**Searching crystals of space group I-4 that contain sulfur for a given band gap**

Which of 13 crystals of space group I-4 that contain sulfur has a band gap of 0.473 eV, within 0.100 eV? To answer this, the candidates are calculated one at a time with PBEsol in VASP 6.6.1. The following table gives the mean atomic mass of every candidate. This property is known in advance.

| candidate | mean atomic mass (u) |
|---|---|
| LiLaW2S8 | 64.17 |
| MgSO4 | 20.06 |
| NbAsS4 | 49.34 |
| AlCu2BS4 | 36.64 |
| MgAu2SnS4 | 83.15 |
| GaTlCu2S4 | 66.18 |
| VZnCu2S4 | 46.46 |
| ZrHf2TiS8 | 62.71 |
| BeTe4S | 91.91 |
| MgCu4S5 | 43.88 |
| Ga2CuAuS4 | 66.03 |
| ZnCdC4S4N4 | 29.29 |
| Cu2GePbS4 | 66.90 |

Among crystals of space group I-4 that contain sulfur, the mean atomic mass and the band gap mostly move in opposite directions. So a higher mean atomic mass points to a smaller band gap. This guides the next choice.

The search starts with MgAu2SnS4. It gives 0.000 eV. This falls short of the target. The next crystal, GaTlCu2S4, has a lower mean atomic mass of 66.18 u. Its result is 0.000 eV. This is too low. So the next candidate should have a lower mean atomic mass. It is ZrHf2TiS8, with a mean atomic mass of 62.71 u. It gives 0.643 eV. This is too high. So the next candidate should have a higher mean atomic mass. It is LiLaW2S8, with a mean atomic mass of 64.17 u. It gives 0.876 eV. For LiLaW2S8, the value moved away from the target, against the rule. The mean atomic mass alone does not decide the result. The search continues. The next candidate, Ga2CuAuS4, has a higher mean atomic mass (66.03 u), as the last result was too high. It gives 0.405 eV. The value is close enough to 0.473 eV. This crystal is therefore the answer.